Using PBEsol in VASP 6.6.1, I searched for the pressure at which the calculated mean nearest-neighbour distance of GaN (wurtzite) equals 1.920 Å to within 0.002 Å. Calculations can be carried out only at the following settings: 0, 4, 8 and 16 GPa.

I began at 16 GPa and obtained 1.899 Å. Given that pressure usually brings the atoms closer together, and that the value so far was too low, the appropriate next setting was 4 GPa. At this setting I found 1.932 Å. A straight line through the last two runs reaches the target at about 8.4 GPa. The nearest available setting is 8 GPa, which gave 1.920 Å. The result agrees with the target within the tolerance, and the search was complete after three runs.

All runs described above are collected below in the order in which they were made.

```
pressure (GPa),mean nearest-neighbour distance (Å)
16,1.899
4,1.932
8,1.920
```